Among 12 crystals of space group Cmcm, one with a density of 5.018 g/cm³, within 0.300 g/cm³, was searched for by calculating candidates one by one with PBE in SIESTA.

For every candidate, the mean atomic mass is available beforehand, as listed below.

```
candidate    mean atomic mass (u)
CsNaCl2                     56.70
BaGe                       104.98
LaPt                       167.00
MgCrO4                      23.38
NaLiH4Cl2O2                 13.69
CaGa                        54.90
ZrHfAl6                     53.95
NaCrF3                      26.40
TaB                         95.88
Ga2O3                       37.49
LaNi                        98.80
LiTaO3                      47.18
```

Among crystals of space group Cmcm, a higher mean atomic mass has mostly gone with a higher density in earlier results. The search was guided by this relation.

We began with NaLiH4Cl2O2, whose density comes out as 1.777 g/cm³. Being too low, the value calls for a higher mean atomic mass. For ZrHfAl6, with 53.95 u, the result is 5.173 g/cm³. Since its value matches the target of 5.018 g/cm³ within the tolerance, this crystal is the one that was looked for.